## Picking one of the crystals of space group Pmm2 by its minimum direct gap

Here is our question. Which of 13 crystals of space group Pmm2 has a minimum direct gap of 1.252 eV, within 0.100 eV? We calculate the minimum direct gap for one candidate at a time, using PBEsol in VASP 6.6.1. We already know the mean nearest-neighbour distance for every candidate from earlier calculations. Here they are.

\begin{tabular}{lr}
\hline
candidate & mean nearest-neighbour distance (Å) \\
\hline
Al2GaBP4 & 2.2410 \\
Ba3SbP & 3.2354 \\
Ba2LaTaO6 & 2.1325 \\
NaLaZr2O6 & 2.1268 \\
ScAlAsP & 2.4519 \\
SrCaPI & 2.8624 \\
Si11Ge & 2.3556 \\
Ti2SnPb3O9 & 2.0321 \\
Y2HSe2I & 2.5389 \\
Zn3HgTe3S & 2.5023 \\
LiZr2BiS6 & 2.4422 \\
Cs2Sn2Br3Cl3 & 2.9909 \\
SrCaAsI & 2.9158 \\
\hline
\end{tabular}

We can use earlier results for crystals of space group Pmm2. In these, a larger mean nearest-neighbour distance usually comes with a smaller minimum direct gap. So the mean nearest-neighbour distance helps us choose.

We start with LiZr2BiS6. The calculation gives 1.433 eV. The value lies above the target. The next candidate should have a larger mean nearest-neighbour distance. Zn3HgTe3S has 2.5023 Å, and it gives 0.501 eV. This result is too low. So we pick a crystal with a smaller mean nearest-neighbour distance. We choose ScAlAsP, whose mean nearest-neighbour distance is 2.4519 Å. It gives 1.248 eV. This crystal fits. The search is over.